Finding the biaxial strain in the (001) plane that gives AlGaIn2Sb4 (Cm) the density I want

The aim is to locate the biaxial strain in the (001) plane for which the density of AlGaIn2Sb4 (Cm) comes to 4.86 g/cm³ within 0.02 g/cm³, using PBE in VASP. Only 0, +1.5, +3 and +4.5 % are available as settings for the runs.

A first calculation at 0 % comes out at 5.09 g/cm³.

The value so far is too high, and since stretching a crystal usually lowers its density, the next setting to try is +1.5 %, which gives 5.00 g/cm³.

A straight line through the last two runs reaches the target at about +3.8 %. The nearest available setting is +4.5 %, which gives 4.83 g/cm³.

Since the target falls between the values at +1.5 % and +4.5 %, +3 % was chosen as the next point, which yields 4.91 g/cm³.

The target of 4.86 g/cm³ lies between the results for +3 % and +4.5 %, which are neighbouring settings, but neither result is within the tolerance. The closest is +4.5 % at 4.83 g/cm³, and a straight line between the two results would reach the target at about +3.9 %.